For GaInAsP (Cm), I look for the thickness of a film with (010) faces that brings the ionisation energy to 5.067 eV, with a tolerance of 0.010 eV. Each run is a PBEsol calculation in VASP. The settings at which I am able to carry out runs are 4.1, 6.1, 8.1 and 10.2 Å.

A run at 4.1 Å comes first, and it yields 5.299 eV. Since I began at an extreme setting and the value was too high, every remaining candidate lies on one side of it. I therefore move to 8.1 Å and obtain 5.123 eV. The direction was right and the step too small. At 10.2 Å, further on, the value is 5.074 eV. This is within the tolerance, so the search ends here.